## A search among films that contain aluminium for a given band gap

Among 10 films that contain aluminium, we look for a band gap of 2.47 eV, within 0.10 eV, and run PBE in CP2K on one candidate at a time.

The following table collects the mean nearest-neighbour distance of the candidates, taken from earlier calculations.

| candidate | crystal structure | film | mean nearest-neighbour distance (Å) |
|---|---|---|---|
| AlP(110) | zinc blende | 3.9 Å | 2.300 |
| InAlN2(11-20) | R-3m | 7.6 Å | 2.065 |
| AlGaO3(100) | – | 12 Å, Al at the surface | 1.863 |
| Al4CoRu(11-20) | R-3m | 4.0 Å | 2.369 |
| ScAlN2(11-20) | R3m | 9.8 Å | 1.924 |
| AlN(10-10) | wurtzite | 8.1 Å | 1.827 |
| Al6SbAsP4(100) | – | 8 Å, Sb at the surface | 2.373 |
| AlCuS2(110) | I-42d | 5.7 Å | 2.232 |
| AlAu2(110) | – | 9 Å, Al at the surface | 2.717 |
| TiAl2(001) | – | 12 Å, Al at the surface | 2.715 |

Among films that contain aluminium, a larger mean nearest-neighbour distance mostly goes with a smaller band gap, according to earlier results. The search uses this to pick the next candidate. The search starts with AlP(110) and yields 2.33 eV. Since the value lies below the target, we choose a smaller mean nearest-neighbour distance and calculate InAlN2(11-20) (2.065 Å), which gives 0.00 eV. The rule of thumb fails for InAlN2(11-20), whose result moves away from the target, showing that the mean nearest-neighbour distance does not settle everything. The search proceeds. Since the value lies below the target, we choose a smaller mean nearest-neighbour distance and calculate AlN(10-10) (1.827 Å), which gives 2.52 eV. The search therefore ends with this crystal after three runs.